At which share of S replaced by Se does the Young's modulus of Mg3ZnS4 (Pm-3m) come to 133.32 GPa, within 1.00 GPa? Calculations with PBEsol, carried out in VASP, are used to answer this. Runs are possible at 0, 25, 50, 75 and 100 %, and at no intermediate or other setting.

The search begins at 100 %, where the result is 105.96 GPa. The first run, at the extreme setting, gave a value that was too low, which leaves only one direction open. The run at 50 % comes next and yields 119.80 GPa. The straight line through the two most recent results meets the target at roughly 1 %. At 0 %, the nearest setting available, the result is 133.53 GPa. At 0 %, the value of 133.53 GPa meets the target of 133.32 GPa, and the search is complete after three runs.